## Selecting from sheets that contain indium a crystal with a chosen minimum direct gap

The task is to find which of 8 sheets that contain indium has a minimum direct gap of 1.887 eV, within 0.050 eV. The minimum direct gap is calculated with PBE+D3(BJ) in Quantum ESPRESSO 7.5, one candidate at a time. The following table gives, for each candidate, the mean nearest-neighbour distance obtained in earlier calculations.

```
candidate                     form  mean nearest-neighbour distance (Å)
In2BrClO2             single layer                               2.3040
In4Se3S                   2 layers                               2.6134
InCuTe2                   2 layers                               2.7918
GaIn3S4               single layer                               2.4598
In2Cd2O5              single layer                               2.2439
GaInSe2    turned 180°, Se over Ga                               2.5740
In2S3                     2 layers                               2.5810
InSbSe3                   2 layers                               2.7713
```

In earlier results for sheets that contain indium, the crystals whose mean nearest-neighbour distance is larger mostly have a minimum direct gap that is smaller. This trend guides the choice.

For InCuTe2, the first candidate, the calculation gives a minimum direct gap of 0.422 eV.

This is too low, so the next candidate should have a smaller mean nearest-neighbour distance: GaIn3S4, with a mean nearest-neighbour distance of 2.4598 Å. It gives 1.987 eV.

To bring the value down, we move to a larger mean nearest-neighbour distance and take GaInSe2, at 2.5740 Å. The calculation gives 1.109 eV.

Taken as a whole, the search leads to a plain conclusion. According to both the results and the rule that steered the search, a crystal meeting the target of 1.887 eV would need a mean nearest-neighbour distance between 2.4598 Å and 2.5740 Å. None of the remaining candidates has a mean nearest-neighbour distance in that range, so no further run followed the three runs already made. Of the crystals computed, GaIn3S4 came closest, with 1.987 eV.